This entry determines the biaxial strain in its plane at which the film height of AlGaIn4Te3Se3 (single layer) reaches 5.454 Å, within 0.006 Å, using r2SCAN calculations in VASP. Of all possible settings, only -1.5, -0.75, 0, +0.75 and +1.5 % are covered by calculations.

At 0 %, the starting point, the result is 5.485 Å. The result exceeds the target. To find the direction, a second run follows at +1.5 % and yields 5.421 Å. A straight line through the last two runs reaches the target at about +0.73 %. The nearest available setting is +0.75 %, which gives 5.452 Å. The search is complete after three runs, since the result lies within the tolerance.